Finding the biaxial strain in the (001) plane that gives BaHg2Si2Se7 (Pc) a target effective hole mass

The goal is the biaxial strain in the (001) plane that brings the effective hole mass of BaHg2Si2Se7 (Pc) to 0.80 mₑ, within 0.02 mₑ. We calculate with PBE in CP2K. Before these calculations, we relax all crystal structures with PBEsol. Runs exist only at the following settings: 0, +1, +2 and +3 %.

The first run, at 0 %, gives 0.77 mₑ. The search opens at the extreme setting, and the result falls short of the target. Settings on one side are all that is left, and the next run, at +1 %, yields 0.81 mₑ. This meets the target. The answer is +1 %, which gives 0.81 mₑ. Between the runs, interpolation reaches exactly 0.80 mₑ at roughly +0.75 %.